Among 10 crystals that contain titanium, the workflow seeks one with a volume per atom within 0.200 Å³ of 12.473 Å³, calculating the volume per atom with WC in SIESTA 5.4.2 for one candidate at a time. Candidates and their known mean atomic mass:

```
candidate     structure  mean atomic mass (u)
Ba2TiNbO6         Fm-3m                 51.14
ZrTiO4           I4_1/a                 33.85
Sc3TiN4           Pm-3m                 29.85
TiMo3N4            P2/m                 48.97
TiRuTe     half-Heusler                 92.18
TiFe          CsCl type                 51.86
TiVC2              R-3m                 30.71
TiPb2O4          I4/mmm                 75.18
TiCuS2            P-3m1                 43.88
CaTiO3           I4/mcm                 27.19
```

In earlier results on crystals that contain titanium, mean atomic masses and volumes per atom mostly rise together, a higher mean atomic mass going with a larger volume per atom. The search relies on this.

The first candidate is TiMo3N4, with a volume per atom of 9.804 Å³.

The result lies below the target, so the search moves to a higher mean atomic mass. TiPb2O4, at 75.18 u, gives 13.965 Å³.

Too high. A candidate with a lower mean atomic mass is next, TiFe (51.86 u), which gives 12.470 Å³.

With this crystal the target 12.473 Å³ is met, and the search ends after three runs.